Tuning the birefringence of MgS (rock salt) through the biaxial strain in the (001) plane

Calculations with PBEsol in Quantum ESPRESSO are used to find the biaxial strain in the (001) plane at which MgS (rock salt) has a birefringence of 0.0045, to within 0.0020. At settings other than -2, -1, 0, +1 and +2 %, no runs could be done.

The search begins at 0 %, and the result there is 0.0000. Too low so far, and with only one run the direction is not known. A second run at −2 % gives 0.0172. Since the results at −2 % and 0 % are on opposite sides of the target, −1 % is tried next and gives 0.0085. The target of 0.0045 lies between the results for −1 % and 0 %, which are neighbours among the available settings. Neither result is within the tolerance, so the search found no matching setting. The nearest is −1 % at 0.0085, and linear interpolation puts the target at about −0.5 %.